The search covers 15 crystals that contain titanium, looking for a minimum direct gap of 0.432 eV within 0.090 eV, and each candidate is calculated individually with rVV10 in the unnamed plane-wave code.

For all candidates the mean atomic mass is known in advance, as shown in the following table.

| candidate | mean atomic mass (u) |
|---|---|
| Ca2TiSnO6 (P4mm) | 34.27 |
| Hf3TiSe3S5 (P3m1) | 81.71 |
| ZrTiP2Cl2 (Pm) | 45.32 |
| Ba3HfTi2O9 (Cmm2) | 55.35 |
| TiSnPb2O6 (P4mm) | 67.70 |
| TiO2 (Fd-3m) | 26.62 |
| TiGeO3 (R-3) | 33.70 |
| TiO2 (R3m) | 26.62 |
| Hf3TiS8 (P-3m1) | 69.98 |
| Sr2TiSnO6 (P4/mmm) | 43.78 |
| ZrTiS6 (Pm) | 41.43 |
| TiSn3Se3S5 (P3m1) | 66.77 |
| Zr3TiSe3S5 (P3m1) | 59.90 |
| Ba2TiSnO6 (P4/mmm) | 53.72 |
| TiGeTe6 (C2/m) | 110.76 |

Earlier results for crystals that contain titanium show that those with a higher mean atomic mass mostly have a smaller minimum direct gap, which helps guide the choice of the next candidate.

The search begins with Sr2TiSnO6, for which the minimum direct gap is 2.298 eV. That is too high, so the next candidate should have a mean atomic mass that is higher: Hf3TiSe3S5, with 81.71 u. It gives 0.281 eV. From a straight line through the last two points, the target should lie at a mean atomic mass of around 78.87 u. Hf3TiS8, at 69.98 u, is the closest of those left and gives 0.440 eV. This is the one we were after, which ends the search after three runs.